Target: a density of 11.871 g/cm³, with a tolerance of 0.300 g/cm³, from a pool of 8 crystals that contain nitrogen. We calculate candidates one by one with revPBE in VASP 6.6.1.

Listed below is the known mean atomic mass for each of the candidates.

| candidate | structure | mean atomic mass (u) |
|---|---|---|
| TaWMo2N2 | P4mm | 97.45 |
| Ti2TaWN2 | P4mm | 81.42 |
| TiTa2N3 | P-6 | 75.30 |
| HfN | rock salt | 96.25 |
| Hf2TaWN2 | P4mm | 124.96 |
| Mg2MoIN2 | P-6m2 | 49.91 |
| YSc2InN4 | I4/mmm | 43.71 |
| Si3Pb3N8 | R-3m | 58.42 |

Among crystals that contain nitrogen, a higher mean atomic mass has mostly gone with a higher density in earlier results. That guides which candidate we try. Starting with Si3Pb3N8, we get 8.017 g/cm³. Too low, which points to a higher mean atomic mass. Ti2TaWN2, at 81.42 u, gives 10.747 g/cm³. The linear estimate from the last two results is a mean atomic mass of about 90.89 u. Of those left, HfN is nearest at 96.25 u: 13.548 g/cm³. So here is where the search ends. Going by the results so far and the rule we searched with, the crystal we want should have a mean atomic mass between 81.42 u and 96.25 u. None of the untried candidates falls in that window. The closest we got was Ti2TaWN2, at 10.747 g/cm³.